Calculations with PBEsol in Quantum ESPRESSO are used to determine the strain along [001] under uniaxial stress at which ScInN2 (P-4m2) has a band gap of 1.27 eV, to within 0.01 eV. It should be kept in mind that the calculations were restricted to -1.2, 0, +1.2 and +2.4 %.

The first run, at +1.2 %, gives 1.20 eV. The value lies below the target. Since one run alone cannot show the direction, we try +2.4 % next and obtain 1.17 eV. From a linear estimate based on the last two runs, the target should lie near -1.6 %. A run at the nearest available setting, -1.2 %, gives 1.27 eV. This meets the target of 1.27 eV within the tolerance, which concludes the search after three runs.